Which of 13 crystals that contain manganese has an elastic constant C11 of 85.6 GPa, within 10.0 GPa? This is answered by calculating the elastic constant C11 of one candidate at a time, with MACE-MPA-0 in MACE. Earlier calculations give the volume per atom for every candidate, as shown in the following table.

```
candidate      structure  volume per atom (Å³)
TaNbV3Mn             R3m                 14.76
MnFe2Co             R-3m                 11.16
Mg6MnO8            Fm-3m                 10.26
MnCoRuSi           F-43m                 12.20
MnAlFeNi           F-43m                 11.86
MnNi6Pd           P4/mmm                 11.78
Mn6PtRuN2         P4/mmm                 11.20
Mn2InAu           P4/mmm                 17.10
MnCo2Ni2CuPt2     P4/mmm                 12.78
Mn3Pt3SbP2           P-6                 15.96
Mn5HgTe6            P3m1                 34.00
MnNiPtGe           F-43m                 14.03
Mg2Mn4SeS5          P3m1                 23.47
```

Among crystals that contain manganese, earlier results suggest that the elastic constant C11 mostly falls as the volume per atom rises. The search uses this to choose the next candidate. The first candidate is MnNiPtGe, and its elastic constant C11 comes out as 129.1 GPa. The last result is too high, so a crystal with a larger volume per atom is next: Mn2InAu, whose volume per atom is 17.10 Å³. It gives 84.6 GPa. With this result the search is complete. It took two runs in total.